Using SIESTA with PBE, the search determines the strain along [110] under uniaxial stress at which the volume per atom of LaIr2 (cubic Laves) equals 19.51 Å³, within a tolerance of 0.01 Å³. Runs are possible only at the following settings: -1.2, 0, +1.2 and +2.4 %.

Starting at 0 %, the workflow obtains 19.35 Å³.

It is known that stretching a crystal usually gives it more volume. With the value so far too low, the workflow continues on the side this indicates and calculates +2.4 %, which yields 19.51 Å³.

Since the result falls inside the tolerance, the search is complete after two runs.